This section searches 12 crystals that contain oxygen for one with a minimum direct gap of 4.8 eV, within 0.1 eV, calculating one candidate at a time with HSE06 in VASP. Structural relaxation preceded the calculations and was done with r2SCAN.

The following table lists the known mean atomic mass of every candidate.

| candidate | structure | mean atomic mass (u) |
|---|---|---|
| LuYO3 | R-3c | 62.4 |
| HfSn3O8 | I-42m | 55.2 |
| HfTi3O8 | Pm | 37.5 |
| Sc3InO6 | Cm | 34.6 |
| ZrHf2TiO8 | I-42m | 52.0 |
| TiO2 | P3_221 | 26.6 |
| Sc2O3 | Ia-3 | 27.6 |
| In2O3 | R3m | 55.5 |
| ScNbO4 | P2/c | 33.6 |
| Ba3PtO4 | I4/mmm | 83.9 |
| Li2Ta4O11 | R-3c | 53.7 |
| ScGaO3 | R-3c | 32.5 |

For crystals that contain oxygen, earlier results point to a trend: a higher mean atomic mass mostly comes with a smaller minimum direct gap. The choice of candidates follows it. The first candidate is Ba3PtO4, with a minimum direct gap of 3.2 eV. This is too low, so a crystal with a lower mean atomic mass comes next: In2O3, whose mean atomic mass is 55.5 u. It gives 2.4 eV. For In2O3, the value moved the wrong way despite the mean atomic mass, which shows that the mean atomic mass does not decide everything. The search continues from here. The next candidate, Sc2O3, has a lower mean atomic mass (27.6 u), as the last result was too low. It gives 5.7 eV. The last two results, joined by a straight line, point to a mean atomic mass of about 35.2 u. Taking Sc3InO6 (34.6 u), the closest remaining, gives 5.3 eV. Linear estimate from the last two results: a mean atomic mass of about 43.3 u. Nearest among those left is HfTi3O8 with 37.5 u. Its result is 4.8 eV. That is close enough to 4.8 eV, so the search stops after five runs.